Calculations with PBEsol, performed with VASP, are used to establish at which thickness of a film with (11-20) faces the minimum direct gap of MgO (wurtzite) comes to 3.12 eV within 0.01 eV. The settings open to calculation are restricted to 6.6, 9.9, 13.2 and 16.5 Å.

A value of 3.07 eV results from the first run, at 6.6 Å. The first run was made at the outermost setting available, and the value it gave lies below the target. Only settings on one side therefore remain, and the next run is made at 9.9 Å, which gives 3.12 eV. With this result the target of 3.12 eV is reached within the tolerance, and the search is ended.